## Matching a prescribed density of states near the Fermi level within crystals that contain titanium

Calculations with r2SCAN in the unnamed code, carried out for one candidate at a time, are used to find which of 15 crystals that contain titanium has a density of states near the Fermi level of 0.964 states/eV per atom within 0.030 states/eV per atom. The table below lists the volume per atom of each candidate, taken from earlier calculations.

| candidate | structure | volume per atom (Å³) |
|---|---|---|
| TiWN | I4_1md | 11.9 |
| Hf2TiNbC4 | C2/m | 11.6 |
| Ti2AlC | R-3m | 13.9 |
| TiNbCu2 | P-6m2 | 14.7 |
| TiWSi4 | F222 | 13.7 |
| TiTa4Mo5 | P4/mmm | 16.5 |
| TiCo | CsCl type | 13.3 |
| TiWCO | R3m | 10.5 |
| TiNb2CN2 | I4/mmm | 10.6 |
| TiWCN | R3m | 10.0 |
| Zr2HfTiN4 | I-4m2 | 11.4 |
| HfTi3Ge2 | I4mm | 17.0 |
| TiCu2 | Cmcm | 13.1 |
| TiV2Si6 | C222 | 13.0 |
| HfTi3CN3 | R3m | 10.2 |

Earlier calculations on crystals that contain titanium indicate that volume per atom and density of states near the Fermi level mostly rise together: a larger volume per atom usually accompanies a higher density of states near the Fermi level. The candidates are chosen accordingly.

1. HfTi3CN3 is taken first and gives 0.350 states/eV per atom.
2. This is too low, so a crystal with a larger volume per atom is taken next: TiNbCu2, whose volume per atom is 14.7 Å³. It gives 0.982 states/eV per atom.

This crystal is therefore the one sought, and the search ends.